**The mean nearest-neighbour distance of crystals that contain gold and the search for a target value**

For 16 crystals that contain gold, a mean nearest-neighbour distance of 2.1728 Å is sought, within 0.0300 Å. One candidate at a time is calculated, using PBEsol in VASP.

Known values of mean atomic mass are given for all candidates in the following table.

<table>
<tr><th>candidate</th><th>mean atomic mass (u)</th></tr>
<tr><td>AgAuSn2 (Pnnm)</td><td>135.6</td></tr>
<tr><td>Cs2AuBiI6 (P4/mmm)</td><td>143.3</td></tr>
<tr><td>Au3Rh (Cu3Au type)</td><td>173.5</td></tr>
<tr><td>In4AuPd3 (P3m1)</td><td>121.9</td></tr>
<tr><td>Sc2Au2Se3O3 (C2)</td><td>76.9</td></tr>
<tr><td>In3Ag3Au2 (Pmm2)</td><td>132.8</td></tr>
<tr><td>AuPdSn4Bi4 (C2)</td><td>161.4</td></tr>
<tr><td>CuAuAs (P4/nmm)</td><td>111.8</td></tr>
<tr><td>InAu5 (R32)</td><td>183.3</td></tr>
<tr><td>TlAuTe2 (I-4m2)</td><td>164.1</td></tr>
<tr><td>AuRuGe2 (Pmn2_1)</td><td>110.8</td></tr>
<tr><td>Zr2InAu2 (P4/mbm)</td><td>138.2</td></tr>
<tr><td>Au2PdPbO4 (I-4m2)</td><td>96.4</td></tr>
<tr><td>Sr2Au3PdGe4 (I2_12_12_1)</td><td>116.3</td></tr>
<tr><td>RbAu3IBrCl2 (P4/mmm)</td><td>119.3</td></tr>
<tr><td>Li3Co2AuO6 (C2/m)</td><td>36.0</td></tr>
</table>

Earlier results for crystals that contain gold show that those with a higher mean atomic mass mostly have a larger mean nearest-neighbour distance. This is used to guide the choice.

The search begins with In4AuPd3. It gives 2.7393 Å. This is too high. So a crystal with a lower mean atomic mass is taken next: Sc2Au2Se3O3, with 76.9 u. It gives 2.1314 Å. A straight line through the last two results puts the target at a mean atomic mass of about 80.0 u. Of the crystals left, Au2PdPbO4 comes nearest, with 96.4 u. It gives 2.1675 Å. The crystal sought has therefore been found.